Question: at which strain along [100] under uniaxial stress does the density of TaNb2VC2 (Cm) reach 9.09 g/cm³, within 0.01 g/cm³? We answer it with calculations using r2SCAN in VASP 6.6.1. The available settings are 0, +1.2, +2.4 and +3.6 %. There are no runs at any other setting.

We start at 0 %. That gives 9.20 g/cm³.

The value so far is too high. Since stretching a crystal usually lowers its density, the next setting to try is +1.2 %, on the side that this points to. It gives 9.17 g/cm³.

On a straight line through the last two results, the target sits at about +4.4 %. At +3.6 %, the nearest setting, we get 9.09 g/cm³.

At +3.6 % the result is 9.09 g/cm³, within the tolerance. Done after three runs.